Search for the biaxial strain in the (0001) plane that brings the mean nearest-neighbour distance of CaMg2Sb2 (P-3m1) to 2.9247 Å, within 0.0030 Å, using LDA calculations in SIESTA. Only -1.5, -0.75, 0, +0.75 and +1.5 % can be run, and nothing else is available.

The first calculation, at 0 %, comes out at 2.8973 Å. +0.75 % next, because the value is too low and stretching a crystal usually moves its atoms apart. Result: 2.9112 Å. A straight line through the last two runs reaches the target at about +1.48 %. Nearest available setting is +1.5 %, which gives 2.9253 Å. This is close enough to 2.9247 Å, so the search ends here, after three runs.